Finding the pressure that gives AlB2As3 (P-6m2) the wanted volume per atom

At which pressure does the volume per atom of AlB2As3 (P-6m2) reach 16.8 Å³, within 0.1 Å³? We answer this with PBE+D3(BJ) calculations in GPAW 26.7.0. Only 0, 0.5, 1 and 2 GPa are available as settings for the runs.

At 0 GPa, the first calculation yields 17.5 Å³. So far the result is too high. We know that pressure lowers the volume per atom, so the next run uses 0.5 GPa and gives 17.3 Å³. The linear estimate from the last two runs points to about 1.75 GPa, so we run the nearest setting, 2 GPa, and get 16.8 Å³. That is within the tolerance, so no further runs are needed.